At what biaxial strain in the (0001) plane does the volume per atom of WS2 (R3m) reach 17.115 Å³, within 0.040 Å³? Calculations with PET-OMat-S+D3(BJ) in UPET 0.3.1 answer this. The settings that can be computed are -2.25, -1.5, -0.75 and 0 %.

The first run, at 0 %, gives 17.627 Å³.

The last result was too high. The choice of the next setting follows from the fact that stretching a crystal usually gives it more volume. That setting is −0.75 %. It yields 17.425 Å³.

The next setting comes from a straight line through the last two runs, which gives about −1.90 %. The nearest available choice is −2.25 %. The run there gives 17.042 Å³.

Between −2.25 % and −0.75 % the value crosses the target. −1.5 % is chosen from that interval. The result there is 17.234 Å³.

The search ends without a match. The target of 17.115 Å³ falls between the results for the neighbouring settings −2.25 % and −1.5 %. Neither result is within the tolerance. The best is −2.25 %, with 17.042 Å³. A straight line between them would reach the target at about −1.96 %.